# Matching a desired density of states near the Fermi level within crystals that contain calcium

Among 11 crystals that contain calcium, the one with a density of states near the Fermi level of 0.546 states/eV per atom, within 0.030 states/eV per atom, was sought. The density of states near the Fermi level was calculated for one candidate at a time with PBE in SIESTA. The mean nearest-neighbour distance of each candidate, as known from earlier calculations, is listed in the following table.

| candidate | structure | mean nearest-neighbour distance (Å) |
|---|---|---|
| Ca2WN2 | C2/m | 2.129 |
| Ca2RuO4 | I4/mmm | 2.047 |
| CaNi2 | cubic Laves | 2.693 |
| CaPd5 | P6/mmm | 2.755 |
| BaCaNb2O6 | P4/mmm | 2.201 |
| CaPd2P2 | I4/mmm | 2.505 |
| Ca2P | R-3m | 2.836 |
| CaZn5 | P6/mmm | 2.656 |
| CaCu2Ge2 | I4/mmm | 2.614 |
| SrCaNb2O6 | P4/mmm | 2.183 |
| CaFeCoSb2 | I-4m2 | 2.706 |

The selection was guided by earlier results for crystals that contain calcium, in which a larger mean nearest-neighbour distance is mostly accompanied by a higher density of states near the Fermi level.

The first candidate is BaCaNb2O6, whose density of states near the Fermi level was calculated as 0.254 states/eV per atom.

Too low a result led to the choice of a crystal with a larger mean nearest-neighbour distance, namely CaCu2Ge2 (2.614 Å), which yielded 0.319 states/eV per atom.

This result is too low, so a candidate with a larger mean nearest-neighbour distance was taken next: Ca2P, with a mean nearest-neighbour distance of 2.836 Å. It gave 0.563 states/eV per atom.

With this, the sought crystal was found after three runs in total.